The task: find one of 8 crystals that contain tin whose density is 5.9 g/cm³, within 0.2 g/cm³. We calculate candidates one by one with rSCAN in VASP. The table gives the known mean atomic mass of each candidate.

| candidate | structure | mean atomic mass (u) |
|---|---|---|
| TiSnPb2O6 | I4mm | 67.7 |
| InNi2Sn | Heusler | 87.7 |
| VSnO4 | Pnc2 | 38.9 |
| Nb2SnPb3O9 | Pm | 71.3 |
| SnSiO4 | P2_1 | 35.1 |
| SnPbBi2O6 | R-3 | 84.0 |
| Pt4GeSn | P-6m2 | 161.9 |
| Si4Ge7Sn5 | P3m1 | 75.9 |

Earlier data on crystals that contain tin show a trend. Those with a higher mean atomic mass mostly also have a higher density. We let this trend guide the search.

1. We start with InNi2Sn. The result is 9.5 g/cm³.
2. The result lies above the target. The next candidate needs a lower mean atomic mass. We take VSnO4 (38.9 u) and get 6.0 g/cm³.

This crystal meets the target. No further calculation is needed.